Target maximum zone-centre phonon frequency without LO shift among crystals that contain calcium

The aim is to find a crystal among 14 crystals that contain calcium whose maximum zone-centre phonon frequency without LO shift is 174.70 cm⁻¹, accurate to 20.00 cm⁻¹. Candidates are run one at a time with PBE in the unnamed plane-wave code.

From previous calculations, the bulk modulus of each candidate is as follows.

\begin{tabular}{lrr}
\hline
candidate & structure & bulk modulus (GPa) \\
\hline
CaZrAg2Pb2 & P-62m & 62 \\
Ca4NbBiS8 & C2/m & 43 \\
CaLiAs & P-62m & 45 \\
CaTiTeO2 & P3m1 & 84 \\
CaLaTa2O6 & Fm-3m & 190 \\
CaZn3O4 & Pm & 108 \\
Ca3Ag2 & P4/mbm & 32 \\
BaCaGa4P4 & P-3m1 & 59 \\
Ca4BiAsO & I4mm & 47 \\
Ca4LiGaAs4 & Cm & 42 \\
K2CaIN & P4/mmm & 20 \\
Ca3Mg3N4 & P2/m & 76 \\
Ca2MgGe2Pb & P-4m2 & 36 \\
CaLaFe2O6 & Fm-3m & 166 \\
\hline
\end{tabular}

For crystals that contain calcium, previous results suggest that the maximum zone-centre phonon frequency without LO shift is usually higher when the bulk modulus is higher. This steers the search.

The search begins with Ca4BiAsO, giving 335.91 cm⁻¹.

This is above the target, so we move to a crystal with a lower bulk modulus, namely Ca3Ag2 (32 GPa), which gives 179.42 cm⁻¹.

That makes this the crystal we were after, and the search is complete.